The aim was to find the biaxial strain in the (0001) plane for which the mean nearest-neighbour distance of Zn8SeS7 (P3m1) equals 2.352 Å to within 0.001 Å. To this end, MACE-MPA-0 calculations were run with MACE. Calculations can be performed only at the following settings: -1.5, -0.75, 0, +0.75 and +1.5 %.

The search was started at 0 %. The result was 2.364 Å.

So far the result is too high. It is known that stretching a crystal usually moves its atoms apart. Accordingly, -0.75 % is chosen as the next setting, and 2.360 Å is obtained.

A straight line through the last two runs reaches the target at about -2.25 %. The nearest available setting, -1.5 %, was used next and gave 2.352 Å.

This lies within the tolerance, and the search is ended.